## AlGa7As6P2 (R3): which biaxial strain in the (0001) plane gave the mean nearest-neighbour distance we were after

We used UPET with PET-OMat-S+D3(BJ) to work out which biaxial strain in the (0001) plane gave AlGa7As6P2 (R3) a mean nearest-neighbour distance of 2.396 Å, allowing 0.002 Å either way. Only the settings -1.2, 0, +1.2 and +2.4 % are admissible for the calculations.

The first run, at 0 %, gave 2.400 Å. At this point the value was too high. We knew that stretching a crystal usually moves its atoms apart, so we moved to −1.2 %, which gave 2.390 Å. No available setting gave a result within the tolerance of the target. The two neighbours −1.2 % and 0 % straddled 2.396 Å, and 0 % was the closer of them, with 2.400 Å. A straight line through both results crossed the target near −0.5 %.